### Finding a crystal with the wanted Young's modulus among crystals of space group R-3m

We have 13 crystals of space group R-3m and want the one whose Young's modulus is 49.3 GPa, give or take 10.0 GPa. Using PET-OMAD-S in UPET, we compute the Young's modulus candidate by candidate.

We start from known values. Earlier calculations give the following volumes per atom:

```
candidate  volume per atom (Å³)
HfTa4C5                    11.2
Ni3Pb2Se2                  18.2
Sr2BrN                     23.7
CoPtO2                     10.1
LiYTe2                     27.5
Hf2AlC                     16.3
TiW4                       15.6
HfTiGe2                    18.0
Si3Ge3N8                    9.1
TiB12C2                     7.6
ZrHf4C5                    12.3
KTlO2                      15.6
LiAlO2                      8.0
```

Among crystals of space group R-3m, a larger volume per atom mostly goes with a lower Young's modulus, according to earlier results. That helps us pick the next candidate.

1. First up is Ni3Pb2Se2, with a Young's modulus of 64.9 GPa.
2. Above the target, so we choose Sr2BrN, whose volume per atom of 23.7 Å³ is larger, and obtain 72.5 GPa.
3. This goes against the rule of thumb: Sr2BrN takes us further from the target. The volume per atom is only part of the story, so we keep looking. Since the result is above the target, we pick LiYTe2, with a larger volume per atom of 27.5 Å³. Result: 53.2 GPa.

So this is the crystal we wanted, and the search ends here.